This section searches 14 crystals of four elements for one with a mean nearest-neighbour distance of 2.436 Å within 0.040 Å. Each candidate's mean nearest-neighbour distance is calculated in turn with PBEsol, using VASP. The mean atomic mass is already known for every candidate and is listed below.

| candidate | mean atomic mass (u) |
|---|---|
| Ti3Al6Ni2W (P2/m) | 51 |
| Al2Sb5As5P2 (R3m) | 79 |
| AlGaCO (P6_3mc) | 31 |
| FeCoBi2O6 (P4mm) | 63 |
| Cs5RbAu2Ge8 (Pm) | 108 |
| Ga2SbAs2P (Imm2) | 74 |
| ZnAlPdPt (Fmmm) | 98 |
| BiSb3Te4Se2 (Cm) | 124 |
| ZrHf2SiO8 (I-42m) | 50 |
| Al2GaInN4 (Cm) | 37 |
| ZrHfMo2Si4 (Pmm2) | 72 |
| Sr4Al3InSn4 (P3m1) | 85 |
| SrFeCO2 (P4/mmm) | 37 |
| Zr2HfTiO8 (I-4) | 45 |

Previous results show a tendency, within crystals of four elements, for a higher mean atomic mass to go with a larger mean nearest-neighbour distance. This informs the order in which candidates are examined.

The search starts with FeCoBi2O6, which gives 1.971 Å.

This is too low, so a crystal with a higher mean atomic mass comes next: ZnAlPdPt, whose mean atomic mass is 98 u. It gives 2.650 Å.

A straight line through the two most recent results gives an estimated mean atomic mass of 87 u for the target. Sr4Al3InSn4, whose mean atomic mass of 85 u is the nearest available, gives 2.957 Å.

Contrary to expectation, Sr4Al3InSn4 takes the value further from the target, which shows that the mean atomic mass does not determine everything. The search goes on. With the value above the target, a candidate with a lower mean atomic mass is needed, and Ga2SbAs2P (74 u) gives 2.454 Å.

This is the crystal that was sought, and the search ends here.